Which of 10 crystals of space group C2/m has a formation energy of −2.09 eV/atom, within 0.08 eV/atom? Candidates are calculated one at a time with PBE using VASP 6.6.1.

Each candidate has a known mean nearest-neighbour distance from previous calculations. The table shows these values.

| candidate | mean nearest-neighbour distance (Å) |
|---|---|
| In2Ni3Bi2 | 2.705 |
| GeBiSbTe4 | 2.990 |
| Cu3Au4PdSn4 | 2.729 |
| Ga2Pd3Sb2 | 2.570 |
| CoMo2S4 | 2.332 |
| Zr2Hf2NbN5 | 2.217 |
| Mg5Zn2O7 | 2.125 |
| Ti3AlN4 | 2.064 |
| ZrTi | 2.985 |
| Ta2NiSnO8 | 1.888 |

The choice of candidate relies on earlier results for crystals of space group C2/m. In those results, the formation energy is mostly higher where the mean nearest-neighbour distance is larger.

The search starts with Ga2Pd3Sb2. The result is −0.41 eV/atom.

This is too high. So a crystal with a smaller mean nearest-neighbour distance is next: Ta2NiSnO8, with 1.888 Å. It gives −2.04 eV/atom.

This crystal is the one that was searched for.